**The elastic constant C12 of crystals that contain indium and the search for a wanted value**

Among 10 crystals that contain indium, the task is to identify a crystal whose elastic constant C12 equals 86.7 GPa within 4.0 GPa. Each candidate in turn is calculated with PET-MAD-S 1.6 in UPET 0.3.1.

The following table collects the volume per atom of every candidate, taken from earlier calculations.

| candidate | structure | volume per atom (Å³) |
|---|---|---|
| InCuTe2 | R-3m | 24.8 |
| InBN2 | P-4m2 | 9.9 |
| In4P3N | R3m | 23.0 |
| In4CN3 | Pm-3m | 12.9 |
| InAuPd | half-Heusler | 20.8 |
| InAgS2 | I-42d | 24.6 |
| Ga2InB3N6 | P3m1 | 9.2 |
| InCu2Au | P-3m1 | 16.1 |
| LuGaIn2O6 | R3 | 12.0 |
| YAlIn2N4 | P3m1 | 14.9 |

For crystals that contain indium, it is known from earlier results that the volume per atom and the elastic constant C12 mostly move in opposite directions: those with a larger volume per atom tend to have a lower elastic constant C12. This served as a guide in choosing.

The search begins with In4CN3, for which the calculation gives 126.7 GPa.

This is too high, so a crystal with a larger volume per atom is tried next: YAlIn2N4, whose volume per atom is 14.9 Å³. It gives 97.9 GPa.

A straight line through the last two results puts the target at a volume per atom of about 15.7 Å³. Of the remaining candidates, InCu2Au comes nearest, with 16.1 Å³, and it gives 86.4 GPa.

This crystal therefore meets the target of 86.7 GPa, and no further candidates need to be examined.